Which share of Si replaced by Ge gives PdPtSi (P-62m) the density we want

For PdPtSi (P-62m), I look for the share of Si replaced by Ge at which the density comes to 12.862 g/cm³, within 0.040 g/cm³, using PET-OMat-S in UPET. I can run the calculations at 0, 33.3, 66.7 and 100 % and at no other settings.

I start at 33.3 % and get 12.659 g/cm³. That falls short of the target, but one run alone does not show which way to go. At 0 % I get 12.364 g/cm³. The linear estimate from the last two runs puts the target at about 56 %. At 66.7 %, the closest setting I can use, the value is 12.844 g/cm³. That result is close enough to 12.862 g/cm³, and the search ends after three runs.

Here are all of those runs in one table, in the order I made them.

| share replaced (%) | density (g/cm³) |
|---|---|
| 33.3 | 12.659 |
| 0 | 12.364 |
| 66.7 | 12.844 |